A crystal with a chosen density among crystals of space group I4/mmm

Which of 11 crystals of space group I4/mmm has a density of 8.76 g/cm³, within 0.30 g/cm³? The density is calculated for one candidate at a time with PBEsol in Quantum ESPRESSO 7.5.

The mean atomic mass of each candidate is already known and listed below.

```
candidate,mean atomic mass (u)
SrAu2Si2,108
Ba2IrO4,76
ZrCd2,105
CaLa2Cu2O6,49
Pb5SeS4,124
Ni,59
Li2CN2,11
CoCu3,62
Mg2CdO3,35
K2CdCl2F2,43
Ca4Bi2O,85
```

The choice of candidate follows a pattern seen earlier for crystals of space group I4/mmm. Where the mean atomic mass is higher, the density is mostly higher as well.

Starting with Li2CN2, we obtain a density of 1.54 g/cm³. Too low. The next candidate should have a higher mean atomic mass, so we take ZrCd2 (105 u). Its result is 8.56 g/cm³. With a value this close to the target of 8.76 g/cm³, this crystal is the answer, found after two runs.